The aim is to find the share of Pd replaced by Pt at which CrPd4 (I4/m) has a net spin moment per atom of 0.538 μB, to within 0.020 μB. Calculations use PBEsol in the unnamed code. The available settings are 0, 25, 62.5, 75 and 100 %. No other settings can be run.

At 0 %, the first run gives 0.620 μB.

The first run used a setting at one end of the range. Its result was too high. Only settings on one side remain, so the next run uses 25 %. It gives 0.549 μB.

That is close enough to 0.538 μB. No further runs are needed.